**Searching crystals that contain tin for a given formation energy**

The question is which of 11 crystals that contain tin reaches a formation energy of -1.047 eV/atom, give or take 0.090 eV/atom. Each candidate gets its own PBEsol calculation in CP2K.

The table below collects the volume per atom of the candidates, as found in earlier calculations.

```
candidate                  volume per atom (Å³)
Sn3PbTe4 (Pm-3m)                          33.01
Sr2TiSnO6 (P4/mmm)                        12.92
Zn2GeSnO6 (R3)                            10.91
InAuSn (half-Heusler)                     24.50
SrSnO3 (cubic perovskite)                 13.93
SnO2 (P6_222)                             23.18
BaAl2SnO6 (R32)                           11.32
TiSnPb2O6 (R3m)                           13.27
SiGe2SnO8 (P1)                            17.11
SnSiO4 (C222_1)                           15.33
GeSn6C (Cm)                               29.27
```

For crystals that contain tin, a larger volume per atom has mostly gone with a higher formation energy in earlier results, so that's a useful guide here. Starting with TiSnPb2O6, the result is -1.869 eV/atom. Since the result is below the target, we pick SnO2 with its larger volume per atom of 23.18 Å³. That gives -1.041 eV/atom. That matches the target of -1.047 eV/atom within the tolerance, so this crystal is the one we wanted.